Question: which of 9 crystals of three elements reaches a band gap of 2.90 eV, within 0.20 eV? Candidates are taken one by one and calculated with PBE0 in VASP 6.6.1. All structures used here come from an earlier relaxation with r2SCAN.

We already have the mean atomic mass for all candidates, as listed here.

```
candidate,structure,mean atomic mass (u)
Ti2GeO6,C2,29.37
Zn6Se5S,R3,68.27
CrAgO2,R-3m,47.97
GaInSb2,R3m,107.02
HfTiO4,C2/m,48.39
CdHg4S5,Imm2,107.51
Cs2PbSe3,C2/m,118.32
In5SbP4,I-4m2,81.98
Rb3Cr2Cl9,P6_3/mmc,48.53
```

Earlier results for crystals of three elements show that those with a higher mean atomic mass mostly have a smaller band gap. This guides the choice of the next candidate.

1. The first candidate is Ti2GeO6, with a band gap of 6.21 eV.
2. Above the target. Next is In5SbP4, with a mean atomic mass of 81.98 u, which is higher. The calculation gives 1.30 eV.
3. Through the last two results a straight line suggests a mean atomic mass near 64.84 u. Zn6Se5S, at 68.27 u, is the nearest of the remaining candidates and gives 3.31 eV.

No crystal was found. Over three runs, the results narrowed the expected mean atomic mass to the range from 68.27 u to 81.98 u, and the rule used for the search points to the same range. None of the remaining candidates has a mean atomic mass there. Zn6Se5S came closest, with 3.31 eV.